At which thickness of a film with (111) faces does the minimum direct gap of CaF2 (fluorite) reach 8.912 eV, within 0.007 eV? Calculations with HSE06@PBE in GPAW answer this. The structures were relaxed beforehand with PBE. Calculations can be run at 6.4, 9.6, 12.7 and 15.9 Å and at no other settings.

A first run at 6.4 Å yields 8.761 eV. The first run was made at an end of the range, and its value falls short of the target. This leaves settings on one side only, and 9.6 Å, run next, gives 8.861 eV. The direction was right but the step too short. Going further, to 12.7 Å, gives 8.888 eV. Since the last step fell short, the next run goes on to 15.9 Å and gives 8.908 eV. This meets the target 8.912 eV within the tolerance. The search ends here, after four runs.